Using LDA (VWN) in FLEUR MaX-R8.1, we look for the biaxial strain in the (001) plane that brings the band gap of SbSBr (Pnma) to 1.45 eV, allowing a tolerance of 0.01 eV. The geometries were taken from an earlier relaxation with PBE+D3(BJ). No settings other than 0, +0.75, +1.5 and +2.25 % were considered in the runs.

The first run, at +0.75 %, gives 1.48 eV. The value is too high, but with only one point the direction is unclear. A run at +2.25 % gives 1.43 eV. The last two runs, joined by a straight line, point to roughly +1.65 %. At +1.5 %, the closest setting available, the value is 1.46 eV. With the result now inside the tolerance, the search ends. It required three runs in all.

The table below lists every run described above, in the order in which it was carried out.

```json
[
  {"strain (%)": 0.75, "band gap (eV)": 1.48},
  {"strain (%)": 2.25, "band gap (eV)": 1.43},
  {"strain (%)": 1.5, "band gap (eV)": 1.46}
]
```